Which pressure gives Al3Ga2InN6 (Cm) a lattice parameter b of 3.200 Å, within 0.004 Å? Runs with PBE in VASP settle it. The search is limited to 0, 4, 8 and 16 GPa, as runs at other settings are not possible.

The search starts at 0 GPa, with a result of 3.224 Å.

The current value is too high. It is known that pressure usually shortens the lattice parameters. This points to 4 GPa, and the run there gives 3.200 Å. This is within the tolerance of the target, so the search ends.